**Setting the mean nearest-neighbour distance of Sc4AlInFe2 (Pmmm) through the biaxial strain in the (010) plane**

This section determines, by calculation with PBE in VASP, the biaxial strain in the (010) plane that gives Sc4AlInFe2 (Pmmm) a mean nearest-neighbour distance of 2.7887 Å to within 0.0030 Å. At settings other than -2.4, -1.2, 0, +1.2 and +2.4 %, no runs could be done.

The calculation at +1.2 % serves as a starting point and gives 2.8013 Å.
The current result is too high, and stretching a crystal usually moves its atoms apart. This fixes the side on which the next setting is chosen. At −1.2 % the calculation gives 2.7739 Å.
A linear estimate from the last two results places the target near +0.1 %. The run is made at 0 %, the closest available setting, and yields 2.7872 Å.
Since this value satisfies the tolerance, the search terminates after three runs.